Among 9 crystals of space group Fm-3m, I searched for the one whose entropy at 298 K is 40.8 J/(K·mol of atoms), with a tolerance of 0.6 J/(K·mol of atoms). I calculated the entropy at 298 K for each candidate in turn using PBEsol in VASP.

From earlier calculations, I already knew the volume per atom of each candidate. These values are listed here:

| candidate | volume per atom (Å³) |
|---|---|
| NbVIr6 | 14.178 |
| Sr6SnPbO2 | 26.716 |
| K2MgZnF6 | 13.004 |
| TaMo3 | 15.821 |
| Ba2ZnTeO6 | 13.495 |
| Cs2AgSbCl6 | 29.492 |
| NaLi3 | 24.200 |
| CrW3 | 14.679 |
| TaW3 | 16.091 |

Since earlier results for crystals of space group Fm-3m show that a larger volume per atom mostly means a higher entropy at 298 K, I used the volume per atom to decide where to look next.

I began the search with TaW3 and obtained 32.8 J/(K·mol of atoms). Since the result was below the target, I moved to a larger volume per atom and tried NaLi3 (24.200 Å³), which gave 33.2 J/(K·mol of atoms). To bring the result up, I went to Cs2AgSbCl6, which has a larger volume per atom (29.492 Å³). Its result was 49.1 J/(K·mol of atoms). A linear estimate from the last two results pointed to a volume per atom of about 26.730 Å³. I picked Sr6SnPbO2, with 26.716 Å³, as the closest remaining crystal and obtained 39.9 J/(K·mol of atoms). In the end, the search gave no crystal in the range I needed. My results and the search rule placed the wanted volume per atom between 26.716 Å³ and 29.492 Å³, and none of the candidates still open to me has a value there. The nearest result I obtained belongs to Sr6SnPbO2, with 39.9 J/(K·mol of atoms).